Search among crystals that contain mercury for a target Young's modulus

The question is which of 12 crystals that contain mercury has a Young's modulus equal to 44.97 GPa to within 2.00 GPa. Candidates are calculated one after another with Stillinger-Weber, using LAMMPS. Values of mean nearest-neighbour distance for all candidates are available from earlier calculations and are given in the table.

| candidate | mean nearest-neighbour distance (Å) |
|---|---|
| Zn3Hg5Se7S (R3m) | 2.524 |
| CdHg4Te4Se (P1) | 2.718 |
| CdHg4Te5 (I-4m2) | 2.798 |
| CdHg5Te6 (P31m) | 2.798 |
| ZnHg3Te3S (Pmm2) | 2.597 |
| ZnHg3Te4 (P-4m2) | 2.743 |
| CdHgTeS (R3m) | 2.600 |
| Hg4TeSe2S (Pm) | 2.604 |
| Cd4HgSe2S3 (R3m) | 2.547 |
| Zn2CdHgS4 (Pm) | 2.387 |
| Zn5HgTe6 (P3m1) | 2.650 |
| Hg4TeSeS2 (Pmm2) | 2.589 |

In earlier results for crystals that contain mercury, crystals with a larger mean nearest-neighbour distance mostly had a lower Young's modulus, and this is used to direct the search.

Candidate 1: Zn2CdHgS4. Calculated Young's modulus: 87.58 GPa. The value is too high. CdHg4Te4Se, with its larger mean nearest-neighbour distance of 2.718 Å, is calculated next and yields 43.61 GPa. This is the crystal that was looked for. No further candidates are examined.